# Steering the mean nearest-neighbour distance of SnSeS (single layer) with the biaxial strain in its plane

The mean nearest-neighbour distance of SnSeS (single layer) should come to 2.6552 Å, within 0.0005 Å. The question is which biaxial strain in its plane achieves this, and CHGNet 0.3.0 calculations in the chgnet package settle it. The calculations could be run only at -2, -1, 0, +1 and +2 %.

The search begins at 0 %, which gives 2.6503 Å. The value stands too low at this point. Because stretching a crystal usually moves its atoms apart, the right move is clear. The search goes to +2 %. There it finds 2.6562 Å. The target is caught between 0 % and +2 %. So we run at +1 %, inside that range. It yields 2.6537 Å. The search stops here with no setting that fits. Neighbouring settings +1 % and +2 % give results on either side of 2.6552 Å. Neither is within the tolerance. Setting +2 % comes closest, with 2.6562 Å. Linear interpolation puts the target at around +1.6 %.